The question is at which strain along [001] under uniaxial stress the density of ZnAl2FeNi2 (Pm) reaches 6.715 g/cm³, within 0.004 g/cm³. Calculations with PBE in VASP answer it. Runs are available only at -1, 0, +1 and +2 %.

Run one is at 0 % and gives 6.742 g/cm³. The last result was too high. The next setting was chosen on the side indicated by a known effect. That effect is that stretching a crystal usually lowers its density. With +1 %, the value is 6.715 g/cm³. No further runs are needed. The tolerance is met.